Among 12 crystals of space group P3m1 that contain carbon, which one has a formation energy of 0.3104 eV/atom? The tolerance is 0.0400 eV/atom. Candidates are calculated one after another with MACE-MPA-0 in MACE 0.3.16. Earlier calculations provide one volume per atom per candidate. The table lists these values.

| candidate | volume per atom (Å³) |
|---|---|
| ZrNbC2 | 13.9 |
| VSi2SnC2 | 14.8 |
| V2GeSnC2 | 15.2 |
| Ta2Cr3CN4 | 9.6 |
| WMoGeC | 12.8 |
| HfTaNbC3 | 11.6 |
| TaWMoC3 | 10.7 |
| TaSi5C6 | 11.2 |
| TiCrAlC | 12.4 |
| HfCr5CN5 | 8.9 |
| TiNb2GeC4 | 13.1 |
| Ge3Sn5C4 | 19.4 |

Within crystals of space group P3m1 that contain carbon, the volumes per atom and formation energies from earlier results mostly rise together. A larger volume per atom thus points to a higher formation energy. This guides which candidate is tried next.

The search begins with TaWMoC3, which gives a formation energy of -0.1086 eV/atom.

The result falls short of the target. So we choose ZrNbC2, whose volume per atom is larger at 13.9 Å³. Its result is -0.2612 eV/atom.

The result for ZrNbC2 runs against the rule. Clearly volume per atom is not the only factor. Being below the target, this calls for a candidate with a larger volume per atom. Ge3Sn5C4, at 19.4 Å³, gives 0.5411 eV/atom.

This is too high. A crystal with a smaller volume per atom is next: V2GeSnC2, with 15.2 Å³. It gives 0.3312 eV/atom.

This crystal meets the requirement. The search ends after four runs.